The pressure that gives Ga5InAs3P3 (P3m1) a chosen mean nearest-neighbour distance

Task: find the pressure at which the mean nearest-neighbour distance of Ga5InAs3P3 (P3m1) reaches 2.3991 Å, within 0.0020 Å. Calculations with GFN1-xTB in tblite 0.8.0 answer this. The available settings are 0, 1.5, 3 and 4.5 GPa, and nothing in between can be run.

Starting at 3 GPa yields 2.4127 Å.

Current value: too high. It is known that pressure usually brings the atoms closer together. Accordingly, 4.5 GPa comes next and gives 2.3986 Å. This lies within the tolerance. Done in two runs.